### Finding the biaxial strain in the (001) plane that gives SnSiO4 (Cmmm) the wanted band gap

For SnSiO4 (Cmmm), the biaxial strain in the (001) plane is varied until the band gap is 2.6 eV within 0.1 eV. Each run is a PBEsol calculation in the unnamed code. The settings open to us are limited to -3, -2, -1 and 0 %.

At 0 % the result is 2.1 eV. First run at an end of the range: too low. Remaining settings all lie on one side, and -2 % is next, with 2.4 eV. A straight line through the last two runs reaches the target at about -3.3 %. The nearest available setting is -3 %, which gives 2.6 eV. The search ends with this run, as the result lies within the tolerance.